The target is a density of 9.9 g/cm³, within 0.4 g/cm³, among 13 crystals that contain lithium. We evaluate the candidates singly with LDA in VASP. We start from the mean atomic mass, which the table gives for each candidate.

| candidate | structure | mean atomic mass (u) |
|---|---|---|
| LiF | wurtzite | 13.0 |
| LiAgAu2 | I-4m2 | 127.2 |
| LiBe2Ge2 | P4/nmm | 34.0 |
| Li4WO4 | I4/mmm | 30.6 |
| Li3AlMo2O6 | C2/m | 28.0 |
| LiNiCu2 | P4/mmm | 48.2 |
| LiTiS2 | P-3m1 | 29.7 |
| LiAg7 | Fm-3m | 95.3 |
| LiLaP2O7 | I-4m2 | 29.1 |
| SrLi2TaNbO7 | I4mm | 40.6 |
| LiPt7 | Fm-3m | 171.6 |
| Li2AgAuSn2 | P-6m2 | 92.7 |
| Li2Ga | Cmcm | 27.9 |

Earlier results for crystals that contain lithium show that those with a higher mean atomic mass mostly have a higher density. This guides the choice of candidates.

We begin with LiNiCu2, which gives 7.6 g/cm³.

Too low. The next candidate, Li2AgAuSn2, has a higher mean atomic mass (92.7 u) and yields 8.3 g/cm³.

The value falls short, so we move to LiAg7, with a higher mean atomic mass of 95.3 u. It returns 10.0 g/cm³.

That meets the target of 9.9 g/cm³: LiAg7 gives 10.0 g/cm³, after three runs in total.